# MgZnHg2O4 (Pmmm): pressure required for a specified lattice parameter b

Target: a lattice parameter b of 4.58 Å for MgZnHg2O4 (Pmmm), within 0.01 Å. Setting varied: pressure. Each run is calculated with r2SCAN in VASP 6.6.1. Calculations can be performed at 0, 4, 8 and 16 GPa only.

The initial run is made at 0 GPa and gives 4.61 Å. It is known that pressure usually shortens the lattice parameters. As the value so far is too high, 4 GPa is the appropriate next setting. It yields 4.58 Å. The target of 4.58 Å is met within the tolerance after two runs.